Which of 14 films with (110) faces that contain arsenic has an electron affinity of 4.684 eV, within 0.040 eV? We calculate the electron affinity one candidate at a time with r2SCAN in GPAW. Earlier calculations provide the mean nearest-neighbour distance of each candidate, listed below.

| candidate | crystal structure | film | mean nearest-neighbour distance (Å) |
|---|---|---|---|
| BeSiAs2(110) | I-42d | 3.8 Å | 2.226 |
| GaAs(110) | zinc blende | 12.1 Å | 2.442 |
| BSi2As(110) | I-42d | 3.6 Å | 1.993 |
| Al7Sb2As5(110) | – | 14 Å, Sb at the surface | 2.462 |
| Ti2Rh2AsP(110) | – | 8 Å, P at the surface | 2.437 |
| InAs(110) | zinc blende | 4.3 Å | 2.586 |
| Al7As5N2(110) | – | 14 Å, N at the surface | 2.234 |
| Al7As5P2(110) | – | 14 Å, P at the surface | 2.407 |
| MgSnAs2(110) | I-42d | 8.6 Å | 2.574 |
| BAs(110) | zinc blende | 8.4 Å | 2.035 |
| LiMgAs(110) | half-Heusler | 11.0 Å | 2.623 |
| AlAs(110) | zinc blende | 4.0 Å | 2.385 |
| TiRhAs(110) | half-Heusler | 4.1 Å | 2.390 |
| Ga2SbAs(110) | – | 8 Å, Sb at the surface | 2.468 |

The search relies on earlier results for films with (110) faces that contain arsenic, in which a larger mean nearest-neighbour distance mostly comes with a smaller electron affinity.

For Al7Sb2As5(110), the first candidate, we get 4.351 eV.

To bring the value up, we take AlAs(110), a crystal with a smaller mean nearest-neighbour distance of 2.385 Å. The result is 3.611 eV.

The result for AlAs(110) moves away from the target, against the rule of thumb, so mean nearest-neighbour distance does not decide everything. We continue the search. We are below the target and move to a smaller mean nearest-neighbour distance: BAs(110), at 2.035 Å, yields 4.704 eV.

This crystal is the one the search looks for, so it ends here.